Finding the thickness of a film with (10-10) faces that gives AlP (wurtzite) a target minimum direct gap

The question here is at which thickness of a film with (10-10) faces the minimum direct gap of AlP (wurtzite) reaches 2.68 eV, within 0.01 eV, and we answer it with MS2 calculations in GPAW. Structure relaxation was done separately with r2SCAN before the calculations shown here. The settings open to us are 6.7, 10, 13.4 and 16.7 Å, and no runs are possible in between.

The search begins at 13.4 Å, where the value is 2.40 eV. That is below the target. To see which way the value moves, we also ran at 16.7 Å and obtained 2.39 eV. Since the last step took us further from the target, the next run is at 10 Å, on the opposite side, and gives 2.43 eV. The change was in the right direction but not large enough, so the next run at 6.7 Å goes further and gives 2.68 eV. With that, the result sits within the tolerance of the target, and the search closes after four runs.